## Search over strain along [100] under uniaxial stress for a target density in BaSrTi2O6 (I4mm)

Which strain along [100] under uniaxial stress gives BaSrTi2O6 (I4mm) a density of 5.625 g/cm³, within 0.004 g/cm³? Runs with PBEsol in VASP are used to find it. Runs are available only at -2, -1, 0, +1 and +2 %.

The first setting is 0 %. It gives 5.614 g/cm³.

The last result was too low. The next setting was chosen on the side indicated by a known effect. That effect is that stretching a crystal usually lowers its density. With -1 %, the value is 5.635 g/cm³. No available setting reaches 5.625 g/cm³ within the tolerance. The bracketing neighbours are -1 % and 0 %. The closest result is 5.635 g/cm³, from -1 %. A straight line through both results crosses the target at roughly -0.5 %.